## Which of the crystals of two elements has the wanted volume per atom

Out of 15 crystals of two elements, we want the one with a volume per atom of 13.7 Å³, within 1.0 Å³. Calculations use rev-vdW-DF2 in VASP and treat one candidate at a time. For each candidate we already have the mean atomic mass, which is shown here.

```
candidate    structure  mean atomic mass (u)
InSe          P6_3/mmc                  96.9
WSe3            P4/mbm                 105.2
HCl               I4mm                  18.2
CuCl2             C2/m                  44.8
Ge2O3              R-3                  38.7
H2S             P4_2nm                  11.4
NbTe2         P6_3/mmc                 116.0
TeBr2           rutile                  95.8
TlF               Pbcm                 111.7
FeTe2            P-3m1                 103.7
AlTe              R-3m                  77.3
FeCl2         fluorite                  42.2
PbI4             P-43m                 143.0
TiS2         CdI2 type                  37.3
GeTe       zinc blende                 100.1
```

In earlier work on crystals of two elements, crystals with a higher mean atomic mass mostly had a larger volume per atom. We rely on this trend, within crystals of two elements, to pick the next candidate.

Starting with TiS2, we find a volume per atom of 18.7 Å³. The value exceeds the target, so HCl, with a lower mean atomic mass of 18.2 u, comes next and gives 19.3 Å³. Here the trend breaks down: HCl ends up further from the target. We keep in mind that the mean atomic mass is only a rough guide and continue. Since the result exceeds the target, H2S follows, with a lower mean atomic mass of 11.4 u, and yields 14.2 Å³. We have found the crystal we were looking for, after three runs.